**Crystals that contain silver screened by density**

Among 12 crystals that contain silver, one with a density of 3.9 g/cm³, within 0.2 g/cm³, was sought. Each candidate was calculated in turn with r2SCAN in GPAW 26.7.0.

Each candidate's mean atomic mass was known beforehand, as listed here.

| candidate | structure | mean atomic mass (u) |
|---|---|---|
| NaAgCl2 | P4/mmm | 50 |
| CuAgGeS3 | Cm | 57 |
| In3Ni2Ag | Cmmm | 95 |
| Ag3AsO4 | P-43n | 58 |
| Rb2AgBiCl6 | Fm-3m | 70 |
| AgPb3 | Fm-3m | 182 |
| MgAg3 | Cu3Au type | 87 |
| NaAgGeS3 | P2_1 | 50 |
| VAg3Se4 | I-43m | 86 |
| Cu3AgI4 | P-43m | 101 |
| AgReO4 | I4_1/a | 60 |
| ZnAlCdAgS4 | I-4 | 55 |

Candidates were chosen using a trend seen in earlier results for crystals that contain silver, where a higher mean atomic mass mostly came with a higher density.

The search started from VAg3Se4, which gave 6.7 g/cm³. The value exceeded the target, so the search moved to a lower mean atomic mass, taking NaAgCl2 (50 u). It gave 3.9 g/cm³. With this, the crystal matching 3.9 g/cm³ had been found, after two runs.